## Screening crystals of space group P4/mmm that contain ruthenium for a prescribed elastic constant C13

Among 9 crystals of space group P4/mmm that contain ruthenium, we look for one with an elastic constant C13 of 118 GPa within 3 GPa. The elastic constant C13 is calculated for one candidate at a time with MACE-MPA-0 in MACE.

We list the formation energy of the candidates in the table below. The values are taken from earlier calculations.

| candidate | formation energy (eV/atom) |
|---|---|
| RuMoN2 | 0.3061 |
| RbLaRu2O6 | -1.8104 |
| KLaRu2O6 | -1.8419 |
| NaLaRu2O6 | -1.7950 |
| HfRuPb2O6 | -1.8850 |
| Ti5Ru3 | -0.5960 |
| Ti2NbRu3 | -0.5835 |
| AlGaRu2 | -0.4832 |
| Ru2SiGe | -0.4394 |

For crystals of space group P4/mmm that contain ruthenium, earlier results link the formation energy to the elastic constant C13. Those with a higher formation energy mostly have a higher elastic constant C13. The search makes use of this trend.

The first candidate is Ru2SiGe, with an elastic constant C13 of 194 GPa. The value lies above the target. The next choice is HfRuPb2O6, with a lower formation energy of -1.8850 eV/atom. It gives 116 GPa. This value is within the tolerance. The search ends with this crystal, after two runs.